Finding the share of Pb replaced by Ba at which PbF2 (fluorite) reaches a target bulk modulus

To answer at which share of Pb replaced by Ba the bulk modulus of PbF2 (fluorite) reaches 73.26 GPa within 0.80 GPa, runs with PBEsol in VASP are carried out. Within this work, runs are possible at 0, 25, 50, 75 and 100 % and at no other settings.

Starting at 50 %, the calculation gives 69.56 GPa. This is too low, and a single run does not show which way to go, so a second run is made at 25 %. It gives 73.37 GPa. Since this result is close enough to the target of 73.26 GPa, the search ends.